The question considered here is which of 9 crystals of three elements has a density of 4.624 g/cm³, within 0.100 g/cm³. The density is calculated for one candidate at a time with PET-OMat-S in UPET. Each candidate is listed below with its mean atomic mass, a quantity already known:

```
candidate,mean atomic mass (u)
HfSnSe4 (I4_1/a),102
Mg4Cd3O7 (Imm2),39
AuSbS2 (R-3m),96
CoNi3Pd2 (Amm2),75
TaPbS2 (P6_3/mmc),113
GeSnC3 (Cm),45
ScBiO3 (R-3c),60
Si6Sn5C (Cm),65
CoAgSn2 (P-3m1),101
```

The selection is guided by a trend found earlier for crystals of three elements: those with a higher mean atomic mass tend to have a higher density.

The search begins with TaPbS2. Its density is calculated to be 8.427 g/cm³.

The value lies above the target. The search therefore turns to GeSnC3, whose mean atomic mass of 45 u is lower, and obtains 6.104 g/cm³.

As the result exceeds the target, the next candidate should have a lower mean atomic mass. Mg4Cd3O7, with 39 u, gives 4.590 g/cm³.

This crystal is the one sought, and the search concludes after three runs.